Finding the pressure at which CsKGe2Cl6 (P4/mmm) reaches a target lattice parameter c

The question here is the pressure at which the lattice parameter c of CsKGe2Cl6 (P4/mmm) comes to 10.14 Å, within 0.03 Å. It is answered by calculations with PBEsol in VASP. Calculations can be done at 0, 1.5, 3 and 6 GPa and at no other setting.

At 6 GPa, the first run gives 9.88 Å. It is known that pressure usually shortens the lattice parameters. With the current value too low, the search continues at 1.5 GPa, which yields 10.22 Å. By a linear estimate from the last two runs, the target lies at about 2.6 GPa. The next run is at 3 GPa, the nearest available setting, and gives 10.09 Å. The neighbouring settings 1.5 GPa and 3 GPa give results on either side of 10.14 Å, but neither lies within the tolerance. The closer of the two is 3 GPa, with 10.09 Å. A straight line between the two results reaches 10.14 Å at about 2.4 GPa.